Finding the share of Be replaced by Cu that gives BeS (zinc blende) a chosen volume per atom

Calculations with r2SCAN in VASP are used to find out at which share of Be replaced by Cu the volume per atom of BeS (zinc blende) equals 16.538 Å³, within 0.100 Å³. Only the following settings are available for runs: 0, 25, 50, 75 and 100 %.

Starting at 100 %, we find 17.205 Å³.

The result at the extreme setting exceeds the target, which leaves settings on a single side. Of these, 50 % is the next to run, and it returns 15.779 Å³.

From a straight line through the last two points we estimate 77 %. The closest setting available is 75 %, giving 16.491 Å³.

The value falls within the tolerance, so no further runs are needed. In all, the search took three runs.